The task is to pick out, from 12 crystals that contain magnesium, one with a minimum direct gap of 2.0 eV within 0.2 eV. The candidates are calculated singly with r2SCAN in VASP. Before these calculations, we relaxed all structures with PBEsol.

Here is the mean atomic mass of each candidate, which we already know:

```
candidate,structure,mean atomic mass (u)
Sr2MgB2Se6,C2/m,63.18
Cs2MgHfBr6,P-3m1,94.80
MgGa4CdO8,F-43m,38.83
MgZr2O5,Cmcm,35.84
Mg2ZnCdS4,P3m1,44.33
Sr2MgB2O6,C2/m,28.83
MgAl2GeN4,I-4,25.87
Mg2Zn3O5,I-4m2,32.47
LaMg2NbO6,Fm-3m,37.64
Sr2MgB2S6,C2/m,37.59
MgZnCd3Te5,Cm,106.49
MgTiBi2O6,R-3,58.61
```

We lean on earlier results for crystals that contain magnesium, in which a higher mean atomic mass mostly goes together with a smaller minimum direct gap. Starting with LaMg2NbO6, we get a minimum direct gap of 0.9 eV. To bring the value up to the target, we chose a crystal with a lower mean atomic mass, namely MgAl2GeN4 at 25.87 u. The result is 3.6 eV. From the last two points, a straight line suggests a mean atomic mass of about 32.84 u. We picked Mg2Zn3O5, the closest remaining candidate at 32.47 u, and got 1.9 eV. The target of 2.0 eV is met by Mg2Zn3O5, at 1.9 eV, and we stop there after three runs.